Mean nearest-neighbour distance of W2Te3Se (P3m1) as a function of pressure

Calculations with PBE+D3(BJ)-ATM in the unnamed code are used to find the pressure that brings the mean nearest-neighbour distance of W2Te3Se (P3m1) to 2.641 Å within 0.001 Å. Only the following settings can be evaluated: 0, 2, 4 and 6 GPa.

The first run, at 0 GPa, gives 2.666 Å.

With the result too high, the next setting is chosen on the side indicated by physics: pressure usually brings the atoms closer together. The run at 4 GPa returns 2.649 Å.

A straight line through the last two runs reaches the target at about 5.9 GPa. The nearest available setting is 6 GPa, which gives 2.641 Å.

This satisfies the tolerance, and the search is concluded.